Which pressure gives PbS (rock salt) the wanted minimum direct gap

For PbS (rock salt), we vary the pressure and calculate the minimum direct gap with G0W0@PBE in ABINIT until it meets 0.610 eV, within 0.010 eV. The crystal structures come from a prior relaxation with r2SCAN. Only the settings 0, 1, 2 and 3 GPa are available for runs.

Starting at 0 GPa, the calculation gives 0.766 eV.

Because the first run already sits at an extreme setting and its value is too high, the search can only move in one direction. The next run takes 1 GPa and yields 0.690 eV.

From a linear estimate on the last two points, the target lies at about 2.1 GPa. The run at the nearest setting, 2 GPa, gives 0.615 eV.

With the result inside the tolerance around the target of 0.610 eV, the search finishes after three runs.